Screening of crystals of space group R3m for a target minimum direct gap

Sought: which of 13 crystals of space group R3m has a minimum direct gap of 4.7 eV, within 0.2 eV. The minimum direct gap is calculated with SCAN in GPAW 26.7.0, one candidate at a time.

Earlier calculations give the following values of volume per atom for the candidates.

```
candidate  volume per atom (Å³)
Ga2AsP                   21.634
SrHfO3                   13.911
In2AsP                   26.743
InCdPS                   25.275
AlGaSbAs                 25.626
KCNO                     19.329
Cd2TeSe                  31.444
SrZrO3                   14.176
KPO3                     16.443
GaAlAs2                  22.831
SrTiO3                   11.995
HfSiC2                   13.048
KNO3                     14.802
```

Among crystals of space group R3m, a larger volume per atom has mostly gone with a smaller minimum direct gap in earlier results. The choice is guided by this.

The first candidate is KPO3, with a minimum direct gap of 3.9 eV.

Below target, so the next candidate has a smaller volume per atom: SrHfO3 at 13.911 Å³, giving 4.7 eV.

With 4.7 eV, SrHfO3 meets the target. This took two runs.